For W (bcc), the pressure was sought at which the volume per atom equals 15.19 Å³ to within 0.01 Å³, using LAMMPS with EAM. The runs are restricted to the settings 0, 2, 4 and 6 GPa.

The first setting tested was 0 GPa, giving 15.48 Å³. It is known that pressure lowers the volume per atom. Because the current value is too high, 2 GPa was chosen next, and it yielded 15.38 Å³. A straight line through the last two runs reaches the target at about 5.8 GPa. The nearest available setting, 6 GPa, gave 15.19 Å³. The target of 15.19 Å³ is thereby met within the tolerance, and the search was stopped.